The aim here is to find the share of Al replaced by In at which LaAl3Pd2 (P6/mmm) has a lattice parameter a of 5.4785 Å, to within 0.0020 Å. The runs were done with PBEsol in VASP. Calculations are available only at the following settings: 0, 5.56, 11.11 and 16.67 %.

The first run, at 11.11 %, gives 5.4869 Å.
The value is above the target. With only one point the direction is not yet known, so we tried 5.56 % next and got 5.4772 Å.
The search is finished: the result lies within the tolerance, reached in two runs.
An interpolation between the runs puts the point where the value equals 5.4785 Å at about 6.30 %.